Sequential MS2 calculations in VASP 6.6.1 are used to identify, among 10 crystals that contain germanium, a crystal with a minimum direct gap of 2.106 eV within 0.100 eV. Crystal structures were relaxed beforehand with PBE.

The mean atomic mass of each candidate is known beforehand and listed below.

| candidate | structure | mean atomic mass (u) |
|---|---|---|
| Mg4SiGe | R-3m | 33 |
| GeCO4 | F-43m | 25 |
| Ge2TeS | Cm | 76 |
| HfGeO4 | Cmmm | 53 |
| ZrHfGe2S8 | P2 | 56 |
| NaGeN | P6_3mc | 37 |
| TiGe3O8 | C2/m | 33 |
| GeSnO4 | F-43m | 43 |
| Mg4SiGeO8 | P3m1 | 23 |
| Si2GeN4 | P2_1/m | 26 |

Among crystals that contain germanium, previous calculations indicate that those with a higher mean atomic mass mostly have a smaller minimum direct gap, which is used to select the next candidate. The search starts with ZrHfGe2S8: 1.594 eV. The last value lies below the target. Moving to a lower mean atomic mass, HfGeO4 (53 u) is calculated, and 1.754 eV is obtained. The result is too low. Next is a crystal with a lower mean atomic mass: GeSnO4, with 43 u. It gives 2.142 eV. This crystal is therefore identified as the one sought, and no further candidates are examined.